The number of layers required for Ga2TeSe (P6_3mc) to have an effective hole mass of 1.75 mₑ, within a tolerance of 0.10 mₑ, is found through a series of r2SCAN+D3(BJ) calculations in the unnamed plane-wave code. Calculations are available only at the settings 1, 2, 3 and 4 layers.

At 2 layers, the initial run gives 0.21 mₑ. To learn which way to move from a value below the target, a second calculation is carried out at 3 layers. It gives 1.76 mₑ. This value lies within the tolerance of the target, so the search stops here.